The strain along [100] under uniaxial stress is sought at which HfTiSi4 (Amm2) has a mean nearest-neighbour distance of 2.5127 Å within 0.0010 Å. Each run is a PBEsol calculation in VASP 6.6.1. The choice of setting is restricted to -1, 0, +1 and +2 %.

Starting at 0 % gives 2.5204 Å.

The value so far is too high. Since stretching a crystal usually moves its atoms apart, the next setting is -1 %, which gives 2.5121 Å.

This meets the target within the tolerance, and no further runs are needed.

Exactly 2.5127 Å lies at about -0.93 %, by interpolation between runs.